### Determination of the strain along [010] under uniaxial stress that gives Zr3MoN4 (Cmmm) a prescribed density

Calculations with PET-OMAD-S in UPET are used to find the strain along [010] under uniaxial stress at which the density of Zr3MoN4 (Cmmm) comes to 7.818 g/cm³, allowing a deviation of 0.008 g/cm³. The available settings are restricted to -0.75, 0, +0.75 and +1.5 %, and no intermediate values can be computed.

The first run, at -0.75 %, gives 7.882 g/cm³.

At this stage the result is too high. It is known that stretching a crystal usually lowers its density, and the search therefore moves to +0.75 %, where the value is 7.801 g/cm³.

The target is bracketed by the runs at -0.75 % and +0.75 %. A run at the intermediate setting 0 % yields 7.842 g/cm³.

Between the adjacent settings 0 % and +0.75 % the result passes the target of 7.818 g/cm³, yet neither falls within the tolerance. Interpolating linearly gives about +0.44 % as the point where the target would be reached. Of the two, +0.75 % comes closest, at 7.801 g/cm³.